I want to find, among 10 crystals of space group R3m, one with a volume per atom of 22.918 Å³ within 0.300 Å³. Each candidate is calculated separately with GFN1-xTB in tblite. The mean atomic mass of each candidate is already known and listed below.

```
candidate     mean atomic mass (u)
Al3GaInAs5                   64.01
TiSi8SnC10                   25.57
Ga3InSbP3                    67.33
Ga3InAs4                     77.96
Si2Sn3                       82.46
Si4GeSn5                     77.85
Al4Ga3As2P5                  44.42
Al7AsP6                      32.12
Al5Ga3B2As10                 55.75
Al5In2P7                     41.53
```

Among crystals of space group R3m, a higher mean atomic mass has mostly gone with a larger volume per atom in earlier results, and this guides my choice.

1. I start with Al7AsP6, whose volume per atom comes out as 21.479 Å³.
2. The value is too low, so the next candidate is Al5In2P7, with a higher mean atomic mass of 41.53 u. It yields 22.857 Å³.

With this I have found the crystal for the target of 22.918 Å³ after two runs.